### Finding the pressure that gives W2Si3Ge (Imma) a chosen lattice parameter a

We seek the pressure at which W2Si3Ge (Imma) has a lattice parameter a of 4.56 Å, to within 0.01 Å. The answer comes from PBE calculations run in VASP. Runs can be carried out at 0, 1.5, 3 and 6 GPa, and at no other setting.

The search begins at 1.5 GPa, which yields 4.60 Å.

Because pressure usually shortens the lattice parameters, the search can respond to a value that is too high in a definite way. It continues with 3 GPa. That run gives 4.58 Å.

The last change brought the value closer without reaching the target. A further step to 6 GPa gives 4.56 Å.

This result is within the tolerance. No further run is needed.

The table below lists all runs described above. They appear in the order in which they were made.

| pressure (GPa) | a (Å) |
|---|---|
| 1.5 | 4.60 |
| 3 | 4.58 |
| 6 | 4.56 |